This part of the data set asks which of 12 crystals that contain sulfur has a density of 4.89 g/cm³, within 0.10 g/cm³. The density is calculated for one candidate at a time with SevenNet-l3i5+D3(BJ) in SevenNet. Below, the candidates are listed with their mean atomic mass, which did not need to be calculated for the search.

```json
[
  {"candidate": "Cd3Sn3Se5S (P3m1)", "mean atomic mass (u)": 93},
  {"candidate": "KBiS2 (R-3m)", "mean atomic mass (u)": 78},
  {"candidate": "AgBiSCl2 (Cmcm)", "mean atomic mass (u)": 84},
  {"candidate": "InS (P-6m2)", "mean atomic mass (u)": 73},
  {"candidate": "AlGa2In3Se4S2 (Cm)", "mean atomic mass (u)": 74},
  {"candidate": "Sb2Te2S (R3m)", "mean atomic mass (u)": 106},
  {"candidate": "CeZrS2O2 (R3m)", "mean atomic mass (u)": 55},
  {"candidate": "Ga8Se5S3 (Cm)", "mean atomic mass (u)": 66},
  {"candidate": "Rb2S3 (Cmc2_1)", "mean atomic mass (u)": 53},
  {"candidate": "Sc2AlGaS6 (Cm)", "mean atomic mass (u)": 38},
  {"candidate": "In6Te3Se2S (Cm)", "mean atomic mass (u)": 105},
  {"candidate": "Zr3HfS8 (P-4m2)", "mean atomic mass (u)": 59}
]
```

The choice of candidates is guided by earlier results for crystals that contain sulfur. In these, a higher mean atomic mass has mostly come with a higher density.

First, Sc2AlGaS6 is calculated. Its density is 3.19 g/cm³.

That is below the target. The next candidate therefore has a higher mean atomic mass: AlGa2In3Se4S2, at 74 u, which gives 4.75 g/cm³.

By a linear estimate from the last two results, the target corresponds to a mean atomic mass near 77 u. The closest remaining candidate is KBiS2 (78 u), which yields 4.87 g/cm³.

It matches the target of 4.89 g/cm³, so the search ends here.